Task: find the biaxial strain in the (100) plane that gave PbTiO3 (P4mm) a mean nearest-neighbour distance of 2.0262 Å, to within 0.0006 Å. The calculations were done with WC in SIESTA. The available settings were -1.5, -0.75, 0, +0.75 and +1.5 %, and no calculations were made between or beyond them.

The first run, at +1.5 %, gave 2.0226 Å. With the first run at the end of the available range and its result too low, every remaining candidate lay on one side. We took 0 % next and obtained 2.0309 Å. The linear estimate from the last two runs was about +0.85 %. The closest setting available was +0.75 %, and it gave 2.0264 Å. At +0.75 %, the value of 2.0264 Å met the target, and three runs had been needed in all.